The task is to find the share of As replaced by P at which Al2SbAs (P-4m2) has a band gap of 1.01 eV, to within 0.01 eV. The band gap is calculated with r2SCAN+D3(BJ) in VASP. The available settings are 0, 25, 50, 75 and 100 %, and no other values can be run.

A first run is made at 50 %, and it gives 0.98 eV. This is too low, and a single run does not show which way to go, so a second run is made at 100 %. It gives 0.89 eV.

A straight line through the last two runs reaches the target at about 33 %. The nearest available setting is 25 %, which gives 1.01 eV. This is within the tolerance of the target, so the search ends here.

For reference, all runs from this solution are collected here in the order they were carried out.

| share replaced (%) | band gap (eV) |
|---|---|
| 50 | 0.98 |
| 100 | 0.89 |
| 25 | 1.01 |